### Si7Ge (Pmm2): locating a target mean nearest-neighbour distance as a function of pressure

The pressure required for the mean nearest-neighbour distance of Si7Ge (Pmm2) to reach 2.3510 Å, within a tolerance of 0.0020 Å, is located by a series of PET-OMat-S runs in UPET. The search was confined to the discrete settings 0, 1, 2, 3 and 4 GPa.

The first run, at 4 GPa, gives 2.3376 Å. Because pressure usually brings the atoms closer together and the current value was too low, 3 GPa was chosen for the next run, giving 2.3456 Å. A linear estimate from the last two runs places the target near 2.3 GPa, so the closest available setting, 2 GPa, is used next and yields 2.3539 Å. No setting meets the tolerance. The neighbouring settings 2 GPa and 3 GPa give results either side of the target of 2.3510 Å, but neither lies close enough. The nearer is 2 GPa, with 2.3539 Å, and a straight line between the two results reaches 2.3510 Å at about 2.3 GPa.